This example searches among 9 crystals of space group R3m that contain selenium. The goal is a density of states at the Fermi level of 0.145 states/eV per atom, within 0.030 states/eV per atom. Each run calculates one candidate with PBE+D3(BJ) in GPAW. From earlier calculations, each candidate has a known mean nearest-neighbour distance. The table gives them.

| candidate | mean nearest-neighbour distance (Å) |
|---|---|
| NbTeSe | 2.6550 |
| GaSbTeSe2 | 2.7577 |
| GaBiTeSe2 | 2.7925 |
| ReTeSe | 2.5811 |
| AlGaTeSe2 | 2.5987 |
| ReSeS | 2.4355 |
| GaAsTeSe2 | 2.6705 |
| NbSeS | 2.5042 |
| GaInTeSe2 | 2.7209 |

Among crystals of space group R3m that contain selenium, a larger mean nearest-neighbour distance mostly goes with a lower density of states at the Fermi level. This is known from earlier results, and it guides our choice.

1. Start with AlGaTeSe2. Its density of states at the Fermi level is 0.264 states/eV per atom.
2. This is too high. So we pick a crystal with a larger mean nearest-neighbour distance: NbTeSe, with 2.6550 Å. It gives 0.921 states/eV per atom.
3. The value for NbTeSe went away from the target. The mean nearest-neighbour distance is clearly not the only factor. The search continues. We are too high. A crystal with a larger mean nearest-neighbour distance should help. GaSbTeSe2 has 2.7577 Å and gives 0.145 states/eV per atom.

The search ends here, since this crystal is the one we looked for.